We have 10 crystals that contain calcium and want one whose volume per atom is 11.16 Å³, give or take 0.50 Å³. We calculate the volume per atom for one candidate after another with CHGNet 0.3.0 in the chgnet package. We start with what we have, the mean atomic mass of every candidate:

```json
[
  {"candidate": "CaMnSn (P4/nmm)", "mean atomic mass (u)": 71.2},
  {"candidate": "Ca4Sb2O (I4/mmm)", "mean atomic mass (u)": 60.0},
  {"candidate": "CaCo2P2 (I4/mmm)", "mean atomic mass (u)": 44.0},
  {"candidate": "Ca2Ni3O5 (Immm)", "mean atomic mass (u)": 33.6},
  {"candidate": "CaO (rock salt)", "mean atomic mass (u)": 28.0},
  {"candidate": "CaNi5 (P6/mmm)", "mean atomic mass (u)": 55.6},
  {"candidate": "CaVO3 (cubic perovskite)", "mean atomic mass (u)": 27.8},
  {"candidate": "SrCaZrCrO6 (Pmmm)", "mean atomic mass (u)": 36.7},
  {"candidate": "CaB6 (Pm-3m)", "mean atomic mass (u)": 15.0},
  {"candidate": "CaZrSeO2 (Amm2)", "mean atomic mass (u)": 48.5}
]
```

We lean on a trend from earlier results. In crystals that contain calcium, the ones with a higher mean atomic mass mostly show a larger volume per atom, and that tells us where to look. We try CaZrSeO2 first and find 18.65 Å³. Too high. We move to a lower mean atomic mass and take CaVO3, whose mean atomic mass is 27.8 u. It gives 11.40 Å³. This crystal meets 11.16 Å³, and we need to look no further.